Using UPET 0.3.1 and PET-OMAD-S, we sought the biaxial strain in the (0001) plane at which the volume per atom of Li2TaNbO6 (R3) comes to 10.866 Å³, with a tolerance of 0.030 Å³. The calculations are limited to 0, +1.2, +2.4 and +3.6 %.

A first calculation at 0 % yields 10.501 Å³.

The current value is too low. Stretching a crystal usually gives it more volume, so +2.4 % is the next choice, and it gives 10.854 Å³. With 10.854 Å³ at +2.4 %, the target of 10.866 Å³ is met after two runs.